Which of 10 crystals of four elements has a mean nearest-neighbour distance of 2.57 Å, within 0.03 Å? The mean nearest-neighbour distance is calculated for one candidate at a time. The calculations use PBEsol in Quantum ESPRESSO. Each candidate comes with a known mean atomic mass. The values are listed here.

| candidate | mean atomic mass (u) |
|---|---|
| ScCd2AsO6 (P4/mmm) | 44.07 |
| TaCoNiRu (Pmmm) | 99.91 |
| NbVMoO8 (Cm) | 33.44 |
| HfTiNbN3 (I4mm) | 60.21 |
| MnCrB7C (Pm) | 19.46 |
| Y2AlGa3N6 (Cm) | 41.50 |
| AlIn2SbP2 (I-4m2) | 73.39 |
| YPbPS (P4/mmm) | 89.78 |
| SiGeSn2O8 (C2) | 38.84 |
| BaCaZr2O6 (Imm2) | 45.59 |

For crystals of four elements, earlier results link two properties. When the mean atomic mass is higher, the mean nearest-neighbour distance is mostly larger. The search follows this trend.

The search begins with BaCaZr2O6. The mean nearest-neighbour distance is 2.17 Å.

That is too low. So the next crystal should have a higher mean atomic mass. The choice is AlIn2SbP2, with a mean atomic mass of 73.39 u. It gives 2.52 Å.

The value is too low. The next crystal, YPbPS, has a higher mean atomic mass: 89.78 u. It gives 2.87 Å.

In all, three runs were made. None of them gave the wanted crystal. By the rule that guided the search, its mean atomic mass should be between 73.39 u and 89.78 u. No untried candidate has a mean atomic mass in that range. The closest value, 2.52 Å, was found for AlIn2SbP2.